This section describes a search: at which share of Sn replaced by As does the distance to the site's neighbours of SiSn (Pmm2) come to 2.614 Å, within 0.001 Å? The calculations were done with PBE, using VASP 6.6.1. For this question the available settings are 0, 6.25, 12.5 and 25 %. Intermediate values cannot be run.

Our starting point is 12.5 %, which gives 2.611 Å. Too low so far. We need a second point to see the trend, and a run at 25 % gives 2.583 Å. We reverse direction and run at 0 %, which gives 2.712 Å. The target lies between the results at 0 % and 12.5 %, so we try 6.25 %, which lies between them. It gives 2.618 Å. Neither 6.25 % nor 12.5 % gives a result within the tolerance, although the target of 2.614 Å lies between them and they are adjacent among the available settings. The closer of the two is 12.5 %, with 2.611 Å. Drawing a straight line between their results gives an estimate of about 9.8 % for the target.